For ZnSe (zinc blende), the share of Zn replaced by Mg giving a band gap of 1.65 eV, within 0.07 eV, was sought. The runs used WC in Quantum ESPRESSO 7.5. Runs were available for 0, 25, 50, 75 and 100 %, and only for these.

The run at 0 % came first and yielded 1.18 eV.

Next came 25 %, which gave 1.42 eV. It was chosen because the first run, made at an extreme setting, had given a value that was too low, leaving settings on one side only.

A linear estimate from the last two runs put the target at about 49 %. The run was made at 50 %, the closest setting available, and gave 1.70 eV.

The search ended here, since the result was within the tolerance.

Every run mentioned above appears in the table that follows, ordered as it was carried out.

```
share replaced (%)  band gap (eV)
0                            1.18
25                           1.42
50                           1.70
```